At which share of Co replaced by Ru does the density of Co3Rh (P-6m2) come to 10.164 g/cm³, within 0.100 g/cm³? This is answered with calculations in VASP, using PBEsol. The available settings are limited to 0, 22.2, 55.6, 77.8 and 100 %.

The search starts at 100 %. The result is 12.616 g/cm³. With the starting setting at the edge of what is available and its result above the target, the search can only proceed in one direction. It moves to 77.8 %, where the calculation returns 12.200 g/cm³. The last step helped but did not go far enough. The next run, at 55.6 %, goes further. It gives 11.748 g/cm³. The direction was right, but the step was too short. We go further, to 0 %. This gives 10.188 g/cm³. That meets the target of 10.164 g/cm³. No further runs are needed.